It was to be found which of 13 films that contain tellurium reaches an ionisation energy of 4.520 eV, within 0.050 eV. For this, the candidates were calculated one at a time with r2SCAN, using VASP 6.6.1. The mean nearest-neighbour distance of each candidate is known from earlier calculations and is listed below.

| candidate | crystal structure | film | mean nearest-neighbour distance (Å) |
|---|---|---|---|
| GeSn2Te2Se(11-20) | P3m1 | 8.5 Å | 2.77 |
| MgCd2Te2Se(11-20) | P3m1 | 4.5 Å | 2.64 |
| Cd2HgTe2S(010) | Imm2 | 6.7 Å | 2.66 |
| GaCuTe2(110) | I-42d | 8.5 Å | 2.55 |
| Ge2TeSe(11-20) | R3m | 8.2 Å | 2.63 |
| Pb3TeSe2(001) | Immm | 19.8 Å | 3.01 |
| CdHg2Te3(11-20) | P3m1 | 4.6 Å | 2.76 |
| MgPb2Te2Se(110) | I4mm | 6.3 Å | 2.83 |
| Zn3Te2Se(11-20) | P3m1 | 8.5 Å | 2.50 |
| Cd4Te2SeS(11-20) | R3m | 4.4 Å | 2.61 |
| BeCd4Te3Se2(010) | Cm | 6.5 Å | 2.53 |
| Cd2TeSe(100) | P4/nmm | 4.2 Å | 2.69 |
| SnPb4TeS4(11-20) | R3m | 8.5 Å | 2.75 |

Among films that contain tellurium, earlier results indicate that the ionisation energy is mostly lower where the mean nearest-neighbour distance is larger. This served as a guide in the search. The search was started with Cd2HgTe2S(010), which gave 5.379 eV. Too high a result was obtained, and the next candidate, MgPb2Te2Se(110), was picked for its larger mean nearest-neighbour distance of 2.83 Å. Its result is 4.714 eV. The result exceeded the target, and Pb3TeSe2(001), whose mean nearest-neighbour distance was 3.01 Å, was chosen for its larger mean nearest-neighbour distance. It gave 4.569 eV. The tolerance is met, so this is the crystal that was being looked for.